Using PET-OMAD-S in UPET 0.3.1, we go through 15 crystals that contain indium one at a time, looking for a volume per atom of 24.42 Å³ within 0.50 Å³.

For each candidate we already know the mean atomic mass, shown in the table below.

```
candidate,structure,mean atomic mass (u)
Na3Sc2InS6,C2/m,39
TaInNi2,Heusler,103
Ga2In2AsP3,Pmm2,67
Al2Ga2InAs4P,Cm,64
NaInS2,R-3m,50
InHO2,Pmn2_1,37
Sc8AlInN10,P2/m,32
GaInSbN,Pmc2_1,80
AlIn2N3,Cmc2_1,50
LiInSn,P6_3/mmc,80
AlIn3As2N2,C2,69
YAlInN3,P3m1,45
AlGa2InAs4,P-42m,73
Al2In3Sb4As,Imm2,96
Al2InAs3,I-4m2,66
```

For crystals that contain indium, earlier results suggest a simple rule: a higher mean atomic mass mostly means a larger volume per atom. We follow it here.

Our first calculation, for Al2In3Sb4As, gives 30.92 Å³. The value is too high. Going to a lower mean atomic mass, the next candidate is AlGa2InAs4 at 73 u, giving 24.10 Å³. That is within the tolerance, so the search is over.